The question addressed here is which of 9 films that contain molybdenum reaches a surface energy of 2.07 J/m², allowing a deviation of 0.05 J/m². Candidates were calculated singly with PBEsol in VASP.

Values of the mean nearest-neighbour distance from earlier calculations are available for all candidates and are shown in the table.

```
candidate      crystal structure    film  mean nearest-neighbour distance (Å)
Ta2WMo(010)                 Immm   6.9 Å                                 2.72
Nb2Mo3(100)                 C2/m  12.9 Å                                 2.63
TaMoN2(10-10)              P-3m1   9.9 Å                                 2.13
W3Mo(010)                 P2_1/m   8.9 Å                                 2.66
W5Mo(010)                   Cmmm   4.5 Å                                 2.59
TaW2Mo3(010)                Cmm2   4.5 Å                                 2.57
WMoSi4(101)               P4/mmm  11.9 Å                                 2.55
IrMo(001)                   Pmma   9.6 Å                                 2.67
MoO2(100)               P4_2/mnm   9.2 Å                                 1.94
```

Among films that contain molybdenum, a larger mean nearest-neighbour distance has in earlier results mostly gone together with a higher surface energy, and the search makes use of this.

1. The first candidate is WMoSi4(101), whose surface energy comes out as 2.49 J/m².
2. The next candidate is TaMoN2(10-10), selected for its smaller mean nearest-neighbour distance of 2.13 Å, since the previous value was too high. Its result is 2.30 J/m².
3. To lower the result, a candidate with a smaller mean nearest-neighbour distance is needed. MoO2(100), at 1.94 Å, gives 1.41 J/m².

The search ends here without a match. Going by the results so far and the rule that guided the search, the wanted crystal should have a mean nearest-neighbour distance between 1.94 Å and 2.13 Å, but none of the untried candidates falls in that range. The closest result was that of TaMoN2(10-10), at 2.30 J/m².